Searching crystals of two elements for a target transverse speed of sound

For 13 crystals of two elements, SevenNet-l3i5 calculations in SevenNet determine the transverse speed of sound one crystal at a time until one matches 1.44 km/s within 0.09 km/s. The following table lists the mean nearest-neighbour distance for each candidate, taken from earlier calculations.

| candidate | structure | mean nearest-neighbour distance (Å) |
|---|---|---|
| ScN | zinc blende | 2.1198 |
| SrHg | CsCl type | 3.4836 |
| CdSe | wurtzite | 2.6882 |
| SiGe2 | Pmn2_1 | 2.4294 |
| Ni3Pd | P6_3/mmc | 2.5238 |
| TiB2 | P6/mmm | 1.9616 |
| TiF2 | fluorite | 2.2468 |
| NiRu11 | Pmm2 | 2.6430 |
| HfCu | CsCl type | 2.8020 |
| Ti3Co5 | Im-3m | 2.5169 |
| Li3Ag | P6_3/mmc | 2.8378 |
| Sr3Ca5 | I4/mmm | 4.0464 |
| Cu2S | Cmcm | 2.2180 |

The search draws on a trend from earlier results: crystals of two elements with a larger mean nearest-neighbour distance mostly have a lower transverse speed of sound. The first candidate is CdSe, with a transverse speed of sound of 1.58 km/s. Too high, so we choose Li3Ag, whose mean nearest-neighbour distance is larger at 2.8378 Å. Its result is 1.64 km/s. Against the rule of thumb, Li3Ag lands further from the target. The mean nearest-neighbour distance alone does not decide the outcome. Since the value is too high, we move to a larger mean nearest-neighbour distance and calculate SrHg (3.4836 Å), which yields 1.44 km/s. With this result inside the tolerance, the search is complete.